Pressure required for a given density in MgCdS2 (R-3m)

Calculations (r2SCAN+D3(BJ), VASP 6.6.1) are used to find at which pressure the density of MgCdS2 (R-3m) equals 4.662 g/cm³, to within 0.030 g/cm³. No settings other than 0, 4, 8 and 12 GPa can be run.

At 0 GPa, 4.470 g/cm³ is obtained.

Result so far: too low. It is known that pressure raises the density. Accordingly, 4 GPa was run next and gave 4.666 g/cm³.

This falls within the tolerance, so no further settings were tried.

The interpolated setting for 4.662 g/cm³ is about 3.92 GPa.